Which biaxial strain in the (0001) plane gives Li4PCl (R-3m) a minimum direct gap of 0.508 eV within 0.006 eV? Calculations with LDA (VWN) in FLEUR MaX-R8.1 answer this. All structures were taken from an earlier relaxation with PBEsol. No settings other than -4.5, -3, -1.5 and 0 % can be run.

The first run, at 0 %, gives 0.539 eV.

Too high a value from the first run, made at the outermost setting, leaves one side to search. Running -3 % next yields 0.468 eV.

By a linear estimate, the target lies at about -1.3 %. The next run uses -1.5 %, the nearest available, and gives 0.508 eV.

This meets the target within the tolerance, which ends the search.